Determination of the pressure that gives ZnBeS2 (P-4m2) a prescribed band gap

The band gap of ZnBeS2 (P-4m2) depends on the pressure. The setting at which it reaches 2.885 eV, within 0.008 eV, is located here by calculations with WC in FLEUR MaX-R8.1. All structures used here were first relaxed with PBEsol. Calculations can be performed only at the following settings: 0, 1.5, 3 and 6 GPa.

A first calculation at 3 GPa yields 2.846 eV. Being too low, this value calls for a second run, since the direction of change cannot be inferred from one result. At 1.5 GPa the value is 2.887 eV. This result agrees with the target of 2.885 eV within the tolerance, and the search ends after two runs.